Identifying a crystal with a prescribed density among crystals that contain zirconium

To find a crystal among 12 crystals that contain zirconium whose density equals 4.87 g/cm³ within 0.20 g/cm³, we calculated the density candidate by candidate using PBEsol in Quantum ESPRESSO 7.5. The known values of the mean atomic mass for the candidates are collected in the following table.

| candidate | structure | mean atomic mass (u) |
|---|---|---|
| ZrTiPd2Si4 | Pm | 58 |
| Zr2TiSiO8 | I-4m2 | 32 |
| ZrGeO4 | Pc | 38 |
| ZrBeB | P-6m2 | 37 |
| ZrHfAlNi | F-43m | 89 |
| Zr2TaSi2 | P4/mbm | 84 |
| Ba3ZrRu2O9 | P6_3/mmc | 57 |
| KLaZr2O6 | Fm-3m | 46 |
| Sr2ZrTiS6 | P4/mmm | 51 |
| Zr3NbN4 | Pm-3m | 53 |
| ZrTiV2O8 | P1 | 31 |
| ZrHfCrN3 | P3m1 | 61 |

Earlier results for crystals that contain zirconium show that those with a higher mean atomic mass mostly also have a higher density, and this trend guided the choice among the candidates.

The initial calculation, for Ba3ZrRu2O9, gives 6.89 g/cm³. As the value lies above the target, the search continued with ZrBeB, which has a lower mean atomic mass of 37 u and gives 5.35 g/cm³. Going by a linear estimate through the last two results, the target lies at a mean atomic mass near 31 u. Among the remaining crystals, ZrTiV2O8 is closest with 31 u, and it gives 4.92 g/cm³. Its value matches the target of 4.87 g/cm³ within the tolerance, so this is the crystal that was sought.